Matching a set density within crystals that contain tantalum

For 14 crystals that contain tantalum, the question is which one has a density of 16.775 g/cm³, give or take 0.300 g/cm³. The density of each candidate is calculated in turn with PBEsol in the unnamed plane-wave code. For each candidate, the table gives the mean atomic mass, which is known beforehand.

```
candidate,mean atomic mass (u)
HfTaNb2C2 (P3m1),94.88
TiTa5Si3C3 (Cm),89.41
TaNb2WC2 (P3m1),95.77
ScHfTaO6 (P4_2nm),55.60
TaNb2N3 (P2/m),68.13
TiTa2Mo3 (P4/mmm),116.27
TaNb7N8 (P-6m2),58.96
TaRuWC (P-6m2),119.47
Ca3TaO4 (Pm-3m),45.65
TaMo2N3 (P6_3/mmc),69.15
TaIrO4 (Cmmm),72.86
TaNbAg2 (P4/mmm),122.40
TaWN (P3m1),126.27
TaNbW2 (P4/mmm),160.38
```

Within crystals that contain tantalum, earlier results point to a higher density for those with a higher mean atomic mass, in most cases. This serves as a guide in the search.

The search begins with TaNb2N3, which gives 10.776 g/cm³. Since the value is below the target, a candidate with a higher mean atomic mass is chosen: TaWN, at 126.27 u. Its result is 16.592 g/cm³. With this result, the search has found its crystal.